Target formation energy in crystals of space group I4/mmm

The task is to find, among 15 crystals of space group I4/mmm, one with a formation energy of −0.800 eV/atom, within 0.100 eV/atom. Candidates are calculated one by one with PBEsol in VASP 6.6.1.

We start from earlier calculations of the mean nearest-neighbour distance. The table gives it for every candidate.

| candidate | mean nearest-neighbour distance (Å) |
|---|---|
| Mn3Zn2O5 | 2.1348 |
| Li3PO4 | 1.7999 |
| Sr3Hf2O7 | 2.1759 |
| ZnRe2 | 2.6066 |
| Na2PtH4 | 1.8875 |
| Ba3Sc2O6 | 2.2078 |
| Cs2SnI4Br2 | 3.0425 |
| LaAu2Ge2 | 2.6957 |
| W2MoSi6 | 2.5901 |
| Fe2PdPt5 | 2.7219 |
| Sr2ZnAs2 | 2.5950 |
| Zr2TiC3 | 2.2159 |
| Ta8Cr | 2.7597 |
| InNi3 | 2.5770 |
| Ag3Pt | 2.8240 |

For crystals of space group I4/mmm, mean nearest-neighbour distance and formation energy mostly rise together in earlier results. A larger mean nearest-neighbour distance thus points to a higher formation energy. This rule is limited to crystals of space group I4/mmm. For the first candidate, Mn3Zn2O5, the formation energy is −1.268 eV/atom. Since the result is too low, the next choice is Zr2TiC3, with a larger mean nearest-neighbour distance of 2.2159 Å. The calculation gives −0.855 eV/atom. This is within the tolerance. The search is complete.